Take TiVO4 (I4_1md). Which strain along [100] under uniaxial stress gives it a density of 4.249 g/cm³, to within 0.005 g/cm³? We'll find out by running MACE-MPA-0 in MACE. We can't pick any setting we like. We can run at -1, 0, +1 and +2 %, and only there.

The first run is at 0 %, and it gives 4.280 g/cm³. Right now we are too high. Here is the physics: stretching a crystal usually lowers its density. That points to +2 %. The result is 4.213 g/cm³.

A linear estimate from the last two runs says about +0.9 %. Closest available is +1 %. It gives 4.246 g/cm³. This one is within the tolerance. So we are finished. It took three runs.